Using CP2K with PBE, we search for the strain along [001] under uniaxial stress at which the minimum direct gap of RbKHgO2 (I4mm) equals 1.970 eV, allowing 0.008 eV. Runs can be performed at -2.4, -1.2, 0, +1.2 and +2.4 %, but not at any intermediate setting.

A first run at 0 % gives 2.009 eV. Too high so far. To see which way to move, we add a run at +2.4 %, giving 1.926 eV. By a linear estimate the target lies near +1.1 %. The nearest setting we can use is +1.2 %, which gives 1.967 eV. The result falls within the tolerance, and no further runs are needed.